At which uniaxial strain along z does the pressure of GaN (zinc blende) reach 1.3 GPa, within 0.4 GPa? I answer this with LDA calculations in the unnamed code. I can run calculations only at the following settings: -3, -2.5, -2, -1.5, -1, -0.5, +0.5, +1, +2 and +3 %.

Run one, at -2 %: 4.2 GPa.

Result so far: too high. It is known that stretching a crystal lowers the pressure in it, which points to +0.5 %. That run gives -1.0 GPa.

From a straight line through the last two points, the target lies at roughly -0.61 %. I use -0.5 % and get 1.0 GPa.

This result lies within the tolerance of the target, and I stop after three runs.

I summarise all of these runs in the following table, in the order made.

```json
[
  {"strain (%)": -2, "pressure (GPa)": 4.2},
  {"strain (%)": 0.5, "pressure (GPa)": -1.0},
  {"strain (%)": -0.5, "pressure (GPa)": 1.0}
]
```